The search covers 14 crystals that contain indium, looking for an effective electron mass of 0.214 mₑ give or take 0.010 mₑ. Each candidate is calculated in turn, with r2SCAN in VASP.

Each candidate has a known band gap from earlier calculations. They are as follows.

| candidate | structure | band gap (eV) |
|---|---|---|
| AlIn4As5 | I-4m2 | 0.481 |
| ScAl3In4N8 | Pm | 1.430 |
| CsInS2 | R-3m | 2.434 |
| CsNb2InO7 | P4/mmm | 0.487 |
| AlIn3Sb2As2 | C2 | 0.490 |
| Y2GaIn3N6 | Cm | 1.179 |
| In5BN6 | R3 | 0.449 |
| Sc7InN8 | Cmmm | 0.640 |
| In2H2C | I-4m2 | 0.787 |
| ScAlGa3InN6 | R3 | 2.210 |
| GaIn3N4 | Pm | 0.358 |
| AlIn5N6 | P31m | 0.625 |
| Sc4InN5 | I4/mmm | 0.604 |
| AlGa2In3Sb6 | Cm | 0.299 |

Earlier results suggest a rule for crystals that contain indium. Those with a larger band gap mostly show a larger effective electron mass, and the next candidate is picked accordingly.

1. The search starts with CsInS2, whose effective electron mass comes out at 0.238 mₑ.
2. Above the target, so the search moves to a smaller band gap. ScAlGa3InN6, with 2.210 eV, gives 0.212 mₑ.

That result meets the target of 0.214 mₑ, and the search stops after two runs.